This part of the data set records a search for the biaxial strain in the (0001) plane that brings the volume per atom of TaSnSe2S2 (P3m1) to 21.49 Å³, to within 0.05 Å³, using calculations with PBE+D3(BJ) in VASP. Because runs are possible only at -2.4, -1.6, -0.8 and 0 %, any setting outside this list lies beyond what the data set can address.

The search begins at 0 %, where the result is 21.88 Å³. The result up to here was too high. Given that stretching a crystal usually gives it more volume, the appropriate next setting was -0.8 %, and it gave 21.65 Å³. A straight line through the last two runs reaches the target at about -1.36 %. The nearest available setting is -1.6 %, and the run there gives 21.39 Å³. Although the target of 21.49 Å³ lies between the results of -1.6 % and -0.8 %, which are neighbours among the available settings, neither result is within the tolerance, so no setting was found. Of the two, -1.6 % is closer, at 21.39 Å³, and a straight line through both results reaches the target near -1.29 %.